Which of the crystals that contain selenium comes closest to a target minimum direct gap

Here the task is to pick, out of 13 crystals that contain selenium, one whose minimum direct gap is 1.312 eV, within 0.070 eV. Each candidate is run separately with SCAN in VASP. For the structures themselves, a prior relaxation with PBEsol was used.

The table lists the known mean atomic mass for each candidate.

| candidate | mean atomic mass (u) |
|---|---|
| Mg2Pb3SeS4 (R3m) | 87.74 |
| LaYSe3 (P3m1) | 92.95 |
| Pb2SeS (C2/m) | 131.36 |
| GePb2Se3 (P-3m1) | 120.66 |
| Pb4TeSeS2 (C2/m) | 137.44 |
| AlGaSe3 (Cm) | 66.72 |
| SnPbTeSe (R3m) | 133.12 |
| Pb5SeS4 (I-4m2) | 124.32 |
| ZnCdSe2 (P3m1) | 83.93 |
| Sn4Se3S5 (Cm) | 72.67 |
| RuSe2 (Pa-3) | 86.34 |
| KAlSe2 (C2/c) | 56.01 |
| Li2TaNbSe6 (R3) | 76.16 |

Among crystals that contain selenium, a higher mean atomic mass mostly goes with a smaller minimum direct gap, at least in earlier results. That is a useful guide here.

1. Starting with RuSe2, the result is 0.731 eV.
2. The value falls short, so the choice falls on AlGaSe3, which has a lower mean atomic mass of 66.72 u. It gives 1.293 eV.

With that, the search is over, since this crystal meets the target within tolerance.